Finding the share of P replaced by S that gives LaNi2P2 (I4/mmm) the lattice parameter a I want

To find the share of P replaced by S at which LaNi2P2 (I4/mmm) has a lattice parameter a of 3.895 Å (within 0.007 Å), I ran a series of r2SCAN calculations with the unnamed code. We can run the calculation at 0, 5.56, 10 and 25 % and at no other setting.

A first calculation at 5.56 % comes out at 3.939 Å. That is too high, and since a single run does not show which way to go, a second run was made at 0 %, giving 3.991 Å. A straight line through the last two runs reaches the target at about 10.3 %. The nearest available setting is 10 %, which gives 3.898 Å. This is close enough to the target of 3.895 Å, and the search ends after three runs.